**Crystals of space group R-3m: which one has the wanted mean nearest-neighbour distance**

Among 13 crystals of space group R-3m, one with a mean nearest-neighbour distance of 3.0315 Å is sought, within 0.0400 Å. The candidates are calculated one by one with PBEsol in CP2K.

For every candidate, the mean atomic mass is already available. The list follows.

```
candidate	mean atomic mass (u)
RhRu	102.0
MgCr4O8	27.7
ZrWN2	75.8
MgGeN2	31.2
GeSnTe2	111.6
LaCuS2	66.6
LiCoO2	24.5
NaLuS2	65.5
CoNiRu2Si8	45.4
CoPdO2	49.3
CuBiTe2	131.9
Cu4Ru	71.1
CuAuO2	73.1
```

For crystals of space group R-3m, earlier data link mean atomic mass and mean nearest-neighbour distance. A higher mean atomic mass mostly comes with a larger mean nearest-neighbour distance. The search follows this link.

For MgGeN2, the first candidate, the mean nearest-neighbour distance is 2.1059 Å. The value is too low. The next crystal, GeSnTe2, has a higher mean atomic mass of 111.6 u. The result is 3.0580 Å. This matches the target of 3.0315 Å within the tolerance. The search ends with this crystal.